### Finding the strain along [110] under uniaxial stress that gives HfTiNbN3 (I4mm) a chosen density

The goal here is to find the strain along [110] under uniaxial stress at which HfTiNbN3 (I4mm) has a density of 9.461 g/cm³, within 0.005 g/cm³. We answer this with PBEsol, using VASP. You may choose only among -0.5, 0, +0.5 and +1 %, since no other settings can be run.

As a starting point, we take −0.5 %. The result is 9.554 g/cm³. At this point the value is too high. It is known that stretching a crystal usually lowers its density, so the search moves to +0.5 %. The result there is 9.493 g/cm³. The last two runs define a straight line, which crosses the target at about +1.02 %. At +1 %, the nearest available setting, the result is 9.462 g/cm³. This is within the tolerance, so the search ends after three runs.